For WTeSe (single layer), the biaxial strain in its plane was sought at which the calculated minimum direct gap equals 2.900 eV within 0.030 eV. All runs used PBE0@PBE in GPAW 26.7.0. All crystal structures were relaxed beforehand with PBEsol. Only the settings -2, -1, 0, +1 and +2 % were accessible in the calculations.

The first run, at 0 %, gives 2.757 eV. This is below the target, and since a single run does not show which direction to take, a second run follows at +1 %, giving 2.619 eV. The linear estimate based on the last two runs is about -1.0 %. Running at the nearest available setting, -1 %, yields 2.916 eV. Since this is within the tolerance, no further runs are needed, and the search is complete after three runs.

All runs described above are listed below in the order in which they were made.

```json
[
  {"strain (%)": 0, "minimum direct gap (eV)": 2.757},
  {"strain (%)": 1, "minimum direct gap (eV)": 2.619},
  {"strain (%)": -1, "minimum direct gap (eV)": 2.916}
]
```